The question addressed here is which thickness of a film with (001) faces gives LiAlO2 (P4_12_12) a minimum direct gap of 3.767 eV, with a tolerance of 0.020 eV. The answer is obtained from PBEsol calculations in VASP. The set of admissible settings is restricted to 4.7, 7.8, 11 and 14.1 Å.

An initial calculation at 11 Å yields 3.838 eV.

This is too high. Since a single run does not show in which direction to move, a second run is made at 14.1 Å, giving 3.874 eV.

Since the previous step led away from the target, the setting is moved to the other side, to 7.8 Å, where the result is 3.755 eV.

The deviation from 3.767 eV is within the tolerance. The search is therefore complete after three runs.